## A target minimum direct gap among crystals that contain magnesium

Which of 14 crystals that contain magnesium reaches a minimum direct gap of 2.5 eV, within 0.2 eV? LDA calculations in GPAW test one candidate at a time. The table gives the known mean atomic mass for every candidate.

```
candidate          mean atomic mass (u)
Mg2Zn2SeS3 (P3m1)                    44
Mg2SiSnAs4 (I-4)                     62
Mg2ZnSeS2 (Cm)                       43
MgCdSe2 (P3m1)                       74
MgZnTe2 (P3m1)                       86
MgSe (rock salt)                     52
MgHgS2 (P3m1)                        72
MgSO4 (I-4)                          20
MgSiO3 (R-3)                         20
MgGeS3 (R-3)                         39
Mg2TeS (R3m)                         52
MgZn2SeS2 (P3m1)                     50
MgZnO2 (Cmmm)                        30
Mg3HgS4 (P-4m2)                      50
```

Earlier results for crystals that contain magnesium show that a higher mean atomic mass mostly goes with a smaller minimum direct gap, which guides the choice.

The first candidate, MgZn2SeS2, gives 1.8 eV.

Since the result falls short of the target, the next candidate is chosen with a lower mean atomic mass. This is Mg2ZnSeS2, with a mean atomic mass of 43 u, and its calculation yields 2.4 eV.

With this result the search has found its crystal, after two runs.